The biaxial strain in the (0001) plane is sought at which the minimum direct gap of BN (P-6m2) comes to 4.351 eV (tolerance 0.010 eV). Method: LDA (VWN) in FLEUR. Structures: relaxed with rev-vdW-DF2 before these calculations. The available settings are -3, -2, -1 and 0 %, and no others.

First, at -3 %, the result is 4.515 eV. Since the first run, at an end setting, already gave a value that is too high, only one side is left. Next: -1 %, giving 4.356 eV. This is within the tolerance of the target, so the search ends.